The objective was an effective hole mass of 0.370 mₑ, within 0.030 mₑ, from one of 10 crystals that contain scandium. Candidates were calculated one after another in SIESTA 5.4.2 with AM05. The geometries used were taken from prior relaxations with PBE.

The band gap of each candidate was already known from earlier calculations and is listed below.

```json
[
  {"candidate": "LaScAl2O6", "structure": "I-42m", "band gap (eV)": 3.06},
  {"candidate": "Sc6InN7", "structure": "Immm", "band gap (eV)": 0.30},
  {"candidate": "LaScAl2O6", "structure": "R32", "band gap (eV)": 3.76},
  {"candidate": "Sc3AlGa2N6", "structure": "Cm", "band gap (eV)": 2.45},
  {"candidate": "Y2Sc3AlN6", "structure": "P3m1", "band gap (eV)": 1.41},
  {"candidate": "LaScTiSnO6", "structure": "F-43m", "band gap (eV)": 2.33},
  {"candidate": "YSc2InN4", "structure": "Pmm2", "band gap (eV)": 0.89},
  {"candidate": "Sc3Al2BN6", "structure": "P3m1", "band gap (eV)": 2.67},
  {"candidate": "Sc3AlIn2N6", "structure": "P3m1", "band gap (eV)": 1.61},
  {"candidate": "ScAlInN3", "structure": "P3m1", "band gap (eV)": 0.93}
]
```

For crystals that contain scandium, earlier results indicated that the effective hole mass was mostly larger where the band gap was larger. The search made use of this. The initial candidate, LaScAl2O6 (R32), yielded an effective hole mass of 0.975 mₑ. The value was above the target. LaScTiSnO6 followed, with a smaller band gap of 2.33 eV, and yielded 0.891 mₑ. To bring the value down, a smaller band gap was needed. ScAlInN3, at 0.93 eV, was calculated and returned 0.610 mₑ. Too high. The next candidate, Sc6InN7, had a smaller band gap (0.30 eV) and gave 0.384 mₑ. This crystal matched the requirement, and the search ended after four runs.